Calculations with VASP 6.6.1 at the PBEsol level are used to find the biaxial strain in the (100) plane at which LaPd2Sb2 (P4/nmm) has a volume per atom of 22.37 Å³ ± 0.01 Å³. Calculations are available only at -1, -0.5, 0, +0.5 and +1 %.

The search starts at +1 %, which gives 22.41 Å³.

+0.5 % is chosen next. The value so far is too high, and stretching a crystal usually gives it more volume. The run with +0.5 % gives 22.35 Å³.

The target 22.37 Å³ is bracketed but not met. The results for +0.5 % and +1 %, two neighbouring settings, both miss the tolerance. +0.5 % is the closer of the two, with 22.35 Å³. A linear fit through both results meets 22.37 Å³ at about +0.67 %.